We look for the share of Ag replaced by Co that brings the net spin moment per atom of Ag (fcc) to 0.322 μB within 0.060 μB, using PBEsol in GPAW. Only 25, 50, 75 and 100 % are available as settings for the runs.

The first run, at 75 %, gives 1.296 μB.

This exceeds the target, and one point cannot tell the direction. A second run at 100 % gives 1.633 μB.

A linear estimate puts the target at about 3 %. The closest available setting is 25 %, which yields 0.361 μB.

This matches the target 0.322 μB within the tolerance, so no further run is needed. The search uses three runs.